Calculations with PBEsol in VASP, done one candidate at a time, are used to find which of 10 cadmium-doped crystals that contain silicon has a change in volume per atom of 0.815 % within 0.080 %. The table lists the distance to the site's neighbours for each candidate, known from earlier calculations.

```
candidate   crystal structure                                                               defect  mean distance to neighbours (Å)
Al2SiO5                  Pnma                                           Cd-doped, cell of 32 atoms                           2.0863
NaGaSi2O6                C2/c                                           Cd-doped, cell of 40 atoms                           2.2145
Sc2Si2O7                Fd-3m                                           Cd-doped, cell of 44 atoms                           2.1409
La2CuAgSi2              P-6m2                                           Cd-doped, cell of 24 atoms                           2.5040
Pd2Si                  I4/mmm  Cd-doped, +1.5% biaxial strain in the (001) plane, cell of 24 atoms                           2.7357
MgZnSiO4           I2_12_12_1                                           Cd-doped, cell of 28 atoms                           2.1655
HfSiO4               I4_1/amd                                           Cd-doped, cell of 36 atoms                           2.3135
SiC                    P6_3mc                                           Cd-doped, cell of 32 atoms                           2.1591
Zr2CuAgSi4              P-4m2                                           Cd-doped, cell of 32 atoms                           2.6272
Sc2AlSi2               P4/mbm                                           Cd-doped, cell of 30 atoms                           2.6652
```

In earlier results for cadmium-doped crystals that contain silicon, crystals whose distance to the site's neighbours is larger mostly had a smaller change in volume per atom. The search follows this rule within the family.

For Cd-doped Zr2CuAgSi4, the first candidate, the calculation gives 0.458 %. Since the result falls short of the target, Cd-doped La2CuAgSi2 follows, its distance to the site's neighbours being smaller at 2.5040 Å. The result is 0.841 %. Here the crystal that was looked for is found, and no further candidates are needed.